The question is which biaxial strain in the (0001) plane gives Fe2Co7Ni (P3m1) a density of 8.191 g/cm³, within 0.020 g/cm³. It was answered by calculations with MEAM in LAMMPS 22 Jul 2025. Calculations are available only at the following settings: 0, +1.5, +3 and +4.5 %.

The first run, at 0 %, gives 8.655 g/cm³.

The value so far is too high. Since stretching a crystal usually lowers its density, the next setting to try is +1.5 %, which gives 8.498 g/cm³.

A straight line through the last two runs reaches the target at about +4.4 %. The nearest available setting is +4.5 %, which gives 8.205 g/cm³.

That meets the target within the tolerance, which ends the search after three runs.